I wanted to find which of 15 crystals that contain gallium has a band gap of 0.858 eV, within 0.100 eV, calculating the band gap for one candidate at a time with PBE+D3(BJ) in SIESTA. The crystal structures were relaxed beforehand with PBEsol.

The table below lists the mean atomic mass of each candidate, which was already known.

| candidate | mean atomic mass (u) |
|---|---|
| Al2GaAs3 (I-4m2) | 58 |
| GaN (R-3m) | 42 |
| AlGaBN3 (Pm) | 25 |
| GaIn7Sb2As6 (Pm) | 98 |
| AlGa2As3 (Imm2) | 65 |
| Ga5As2P3 (R3m) | 59 |
| Al2Ga4P3N3 (P3m1) | 39 |
| GaIn2SbAs2 (Imm2) | 95 |
| GaAlAs2 (P3m1) | 62 |
| Ga3SbAsP (Cm) | 73 |
| GaInN2 (P3m1) | 53 |
| K2GaAgF6 (Fm-3m) | 37 |
| AlGaInAs3 (Pmn2_1) | 73 |
| La2AlGaO6 (P4/mcc) | 47 |
| Ga5CuSe8 (P-42m) | 75 |

To choose among the candidates, I rely on earlier results for crystals that contain gallium, which show that those with a higher mean atomic mass mostly have a smaller band gap.

Starting candidate: K2GaAgF6, result 2.140 eV.

Since the value exceeds the target, I took GaAlAs2, whose mean atomic mass is higher at 62 u. The result was 0.877 eV.

With this result inside the tolerance, I have found the crystal, after two runs.